Out of 13 crystals of space group P3m1 that contain phosphorus, we look for one with a band gap of 1.400 eV, within 0.060 eV, and compute the band gap one candidate at a time with PBE+D3(BJ) in CP2K 2026.2. Before these calculations, we relax the crystal structures with a different method, PBEsol. For each candidate, the mean atomic mass is already known. Here it is:

```
candidate   mean atomic mass (u)
In2B2Sb3P                     81
AlIn5As3P3                    77
AlGaInP3                      51
Al3AsP2                       36
In2PN                         69
AlGaIn2P4                     56
Al2SbP                        52
AlGa2P3                       43
Ga3InP4                       56
Al4Ga2As5P                    54
ZnSiP2                        39
Al2In2Sb3P                    85
Ga2In2Sb3P                    96
```

Here the mean atomic mass helps us. For crystals of space group P3m1 that contain phosphorus, earlier results show that a higher mean atomic mass mostly means a smaller band gap, so we pick candidates accordingly.

First up is In2B2Sb3P. It comes out at 0.000 eV. Since we're below the target, we try ZnSiP2, with its lower mean atomic mass of 39 u. It gives 0.000 eV. The result is below the target, so we go for a lower mean atomic mass. With Al3AsP2, at 36 u, we get 1.399 eV. This crystal meets 1.400 eV, and we need to look no further.